Searching crystals that contain lithium for a target band gap

The task is to find, among 12 crystals that contain lithium, one with a band gap of 3.059 eV, to within 0.100 eV. Each candidate is calculated separately with PBE in Quantum ESPRESSO. For each candidate, the mean nearest-neighbour distance is already known from previous calculations:

| candidate | mean nearest-neighbour distance (Å) |
|---|---|
| LiGaC (P6_3/mmc) | 2.22 |
| KLi6BiO6 (R-3m) | 2.06 |
| LiAgSnAs2 (P-4m2) | 2.67 |
| LiCo6P4 (P-6m2) | 2.26 |
| Li2F (CdI2 type) | 2.04 |
| Li3VNi3O8 (R-3m) | 1.96 |
| NaLiO (P6_3/mmc) | 2.14 |
| Li2BiSbO6 (Amm2) | 1.95 |
| CsLiCuF4 (P4/mmm) | 2.18 |
| Li2PdH4 (I4/mmm) | 1.81 |
| LiAgI2O6 (P3) | 1.93 |
| LiNO3 (R-3c) | 1.45 |

Within crystals that contain lithium, the band gap has mostly been smaller where the mean nearest-neighbour distance is larger, according to earlier results. This rule, limited to crystals that contain lithium, steers the choice of candidates. The first candidate is LiAgSnAs2, with a band gap of 0.000 eV. Because this is too low, we try LiAgI2O6, which has a smaller mean nearest-neighbour distance (1.93 Å), and obtain 2.121 eV. Since the result lies below the target, we turn to a crystal with a smaller mean nearest-neighbour distance. This is Li2PdH4, at 1.81 Å, and it gives 1.306 eV. This is a step in the wrong direction. For Li2PdH4 the mean nearest-neighbour distance did not predict the result well, which shows that other factors matter too. The search goes on. Since the result lies below the target, we turn to a crystal with a smaller mean nearest-neighbour distance. This is LiNO3, at 1.45 Å, and it gives 3.003 eV. The result for LiNO3, 3.003 eV, meets the target. In total the search needed four runs.